Question: at which pressure does the lattice parameter b of KAlTeS (Pmm2) reach 4.099 Å, within 0.010 Å? Calculations with r2SCAN in VASP 6.6.1 answer it. Runs are available only at 0, 1.5, 3 and 4.5 GPa.

The search starts at 0 GPa. The result is 4.246 Å.

So far the value is too high. The search moves to 3 GPa because pressure usually shortens the lattice parameters. Result: 4.106 Å.

This meets the target of 4.099 Å. No further runs.